## Searching crystals that contain vanadium for a crystal with the formation energy I need

The search covers 11 crystals that contain vanadium, looking for a formation energy of -2.1521 eV/atom within 0.0400 eV/atom, and each candidate is calculated individually with PBE+D3(BJ) in GPAW.

Each candidate comes with a known mean atomic mass, listed here.

| candidate | mean atomic mass (u) |
|---|---|
| ZrVSe2S2 (P3m1) | 60.7 |
| VWS4 (P-6m2) | 60.5 |
| ZrVTe2Se2 (Pm) | 92.6 |
| VSn2Te3SeS2 (P3m1) | 90.5 |
| VMoS4 (P-3m1) | 45.9 |
| ZrVS4 (P-6m2) | 45.1 |
| VBiS4 (P-6m2) | 64.7 |
| NbVMo2S8 (P-6m2) | 49.4 |
| VSbTe4 (P6_3/mmc) | 113.9 |
| Hf2VSe3S3 (P3m1) | 82.3 |
| V2MoSiO10 (P-4) | 27.6 |

In earlier results for crystals that contain vanadium, those with a higher mean atomic mass have mostly had a higher formation energy as well, and this guides the choice here. First up is ZrVS4, with a result of -1.1628 eV/atom. As the result lies above the target, the search continues with V2MoSiO10, where the mean atomic mass is lower at 27.6 u, and obtains -2.1513 eV/atom. That matches the target of -2.1521 eV/atom, and the search ends after two runs.